# Searching crystals of space group Cmcm that contain selenium for a target volume per atom

One at a time, 13 crystals of space group Cmcm that contain selenium are calculated with r2SCAN in VASP until one reaches a volume per atom of 18.39 Å³, within 0.70 Å³.

The mean atomic mass is already known for every candidate:

```
candidate  mean atomic mass (u)
CuAgSe                       83
VSe                          65
VBiSe4                       96
RbAuSe                      120
KAuSe                       105
CsYHgSe3                    110
CsAuSe                      136
BiSbSe4                     108
Ag2Se                        98
CsInSe                      109
CuSe                         71
MnSeO4                       33
CsLuCdSe3                   110
```

Among crystals of space group Cmcm that contain selenium, earlier results link a higher mean atomic mass to a larger volume per atom in most cases. The search uses this. The first candidate is CuAgSe, with a volume per atom of 20.05 Å³. This is too high, so the next candidate has a lower mean atomic mass: CuSe, at 71 u. It gives 19.67 Å³. Too high, so the search moves to a lower mean atomic mass and takes VSe (65 u), which yields 18.46 Å³. This crystal fits the target, and no further candidates are needed.